**Screening films with (110) faces by electron affinity**

Among 14 films with (110) faces, the target is an electron affinity of 2.7 eV to within 0.1 eV. Calculations use LDA in CP2K and treat one candidate at a time. The structures had been relaxed with PBEsol before these calculations. Values of band gap from earlier calculations are available for all candidates and are shown in the following table.

```
candidate,crystal structure,film,band gap (eV)
Pb3SeS2(110),I4/mmm,11.9 Å,0.96
SnPb4Se5(110),I4/mmm,12.1 Å,0.60
Sc3AlInN5(110),I4mm,8.9 Å,0.81
NaC(110),I4_1/acd,11.9 Å,3.18
NaAgCl2(110),P4/mmm,5.5 Å,1.48
La2YCu3O6(110),C2/m,7.2 Å,2.33
YAl2N3(110),Cmc2_1,5.0 Å,1.78
GaP(110),zinc blende,15.4 Å,0.98
KF(110),rock salt,15.0 Å,4.86
ZrGeTe4(110),Cmc2_1,3.8 Å,1.03
SiGe(110),zinc blende,"3.9 Å, H-capped",2.20
LaSO(110),Cmce,5.4 Å,1.93
GaN(110),zinc blende,6.4 Å,1.60
MgZn2O3(110),–,"9 Å, Mg at the surface",0.68
```

The search draws on a trend seen earlier for films with (110) faces: a larger band gap mostly comes with a smaller electron affinity.

1. The first candidate is NaC(110), with an electron affinity of 2.0 eV.
2. Since the value is below the target, the next candidate has a smaller band gap: La2YCu3O6(110) at 2.33 eV, giving 2.0 eV.
3. The result falls short of the target. Moving to a smaller band gap, we take GaN(110) (1.60 eV), which gives 4.5 eV.
4. From a straight line through the last two points, the target lies at a band gap of about 2.13 eV, so SiGe(110), the nearest remaining candidate at 2.20 eV, is next and gives 2.7 eV.

This crystal fits the requirement within the tolerance, which completes the search after four runs.